# Tuning the electron mean free path at 300 K of Ir (fcc) by biaxial strain in the (001) plane

We search for the biaxial strain in the (001) plane that brings the electron mean free path at 300 K of Ir (fcc) to 7.71 nm ± 0.10 nm, using r2SCAN in the unnamed plane-wave code. Only -1.5, 0, +1.5 and +3 % can be used as settings for the runs.

At 0 %, the first calculation yields 8.53 nm.
The result is above the target. A run at -1.5 % shows which way to move, giving 9.12 nm.
A straight line through the two latest results crosses the target at roughly +2.1 %. With +1.5 % as the nearest available setting, the run gives 7.65 nm.
With the result this close to 7.71 nm, within the tolerance, no further runs are needed. The search took three runs.